Calculations with PBE in Quantum ESPRESSO 7.5 serve to locate the biaxial strain in the (001) plane at which Fe2Co3Pt3 (P-4m2) reaches a mean nearest-neighbour distance of 2.6019 Å, within 0.0008 Å. The available settings were limited to -1.6, -0.8, 0, +0.8 and +1.6 %.

The first run, at −1.6 %, gives 2.5975 Å.

With the value too low, the choice of the next setting follows from the fact that stretching a crystal usually moves its atoms apart. It is −0.8 %, with a result of 2.6015 Å.

This is within the tolerance, and the search ends after two runs.